# Which of the crystals of space group Fm-3m has the wanted effective electron mass

The aim is to find, among 11 crystals of space group Fm-3m, one whose effective electron mass is 1.853 mₑ within 0.060 mₑ. Candidates are done one at a time, with r2SCAN in GPAW 26.7.0. The table below gives the band gap of each candidate, taken from earlier calculations.

| candidate | band gap (eV) |
|---|---|
| Na3TlF6 | 4.2 |
| Li3Sb | 1.1 |
| Cs2TaNbO6 | 2.0 |
| Rb2NaRhF6 | 2.5 |
| Ba2MgTeO6 | 3.0 |
| Cs2SnBr6 | 1.8 |
| K2SnBr6 | 1.6 |
| K2GeBr6 | 0.9 |
| Sr2TaInO6 | 4.9 |
| Sr2ZrSnO6 | 5.0 |
| Mg2FeH6 | 2.5 |

Earlier results for crystals of space group Fm-3m show that a larger band gap mostly goes with a larger effective electron mass. This guides the choice among the candidates.

The first calculation, for Mg2FeH6, gives 0.915 mₑ.

The result lies below the target. Next is Sr2TaInO6, with a larger band gap of 4.9 eV. It gives 1.816 mₑ.

This crystal is the one sought. No further candidates need checking.